### Selection from crystals that contain lanthanum on the basis of transverse speed of sound

The task is to find which of 12 crystals that contain lanthanum has a transverse speed of sound of 3.318 km/s, to within 0.080 km/s. The transverse speed of sound is calculated for one candidate at a time with SevenNet-l3i5+D3(BJ) in SevenNet 0.13.0. The mean nearest-neighbour distance of each candidate is known from earlier calculations and is listed below.

```
candidate              mean nearest-neighbour distance (Å)
Na2La2Si3O10 (I4/mmm)                               1.8904
NaLaSn2O6 (P4/mmm)                                  2.1825
LaTaPb2O6 (R-3)                                     2.1634
LaScAl2O6 (P-3m1)                                   1.9312
LaLu2YO6 (Pm)                                       2.2319
LaAgTeO (P3m1)                                      2.4390
La5AlO9 (R3)                                        2.1684
La3ScO6 (R3)                                        2.2130
LaTaPb2O6 (C2/m)                                    2.1413
LaScTa2O8 (P2)                                      1.9857
La5ScO9 (R3)                                        2.2693
LaYTa2O8 (P2)                                       2.0008
```

Past results for crystals that contain lanthanum suggest that a larger mean nearest-neighbour distance mostly means a lower transverse speed of sound, and this is used to guide the search. Starting with NaLaSn2O6, the transverse speed of sound comes out at 3.543 km/s. The value exceeds the target. We therefore moved to LaLu2YO6, whose mean nearest-neighbour distance is larger at 2.2319 Å, and obtained 2.398 km/s. The last two results, joined by a straight line, point to a mean nearest-neighbour distance of about 2.1922 Å. La3ScO6, with 2.2130 Å, is the closest remaining candidate and gives 2.745 km/s. Outcome: no match found. The guiding rule, taken together with the results so far, places the mean nearest-neighbour distance of the required crystal between 2.1825 Å and 2.2130 Å. No untried candidate lies in that interval. Closest result recorded: NaLaSn2O6, with 3.543 km/s.